# Candidates among crystals of three elements for a chosen band gap

The search covers 10 crystals of three elements, and ends when a candidate with a band gap of 6.8 eV, within 0.2 eV, is found. Each GLLB-SC calculation is done in GPAW. Before these calculations, the structures had been relaxed using PBEsol.

For each candidate, the mean atomic mass is known in advance:

```
candidate         mean atomic mass (u)
TiSi2O6 (C222)                   22.23
GaAlN2 (Pm)                      31.18
Si3GeO8 (P-4)                    23.74
Ge2SnO6 (C222)                   40.00
ZnCd7Te8 (P3m1)                 117.07
Rb2HgO2 (I4/mmm)                 80.70
ZnSn2F6 (Immm)                   46.31
BaZrS3 (Pnma)                    64.95
Sr4TeS3 (Pm-3m)                  71.78
PbZrO3 (P4mm)                    69.28
```

Earlier results for crystals of three elements show that those with a higher mean atomic mass mostly have a smaller band gap, which guides the choice of candidate. First, ZnSn2F6 is calculated: 5.0 eV. The value is below the target. The next candidate has a lower mean atomic mass: TiSi2O6, at 22.23 u, which gives 6.8 eV. This crystal is therefore the one that was looked for, and no further candidates need checking.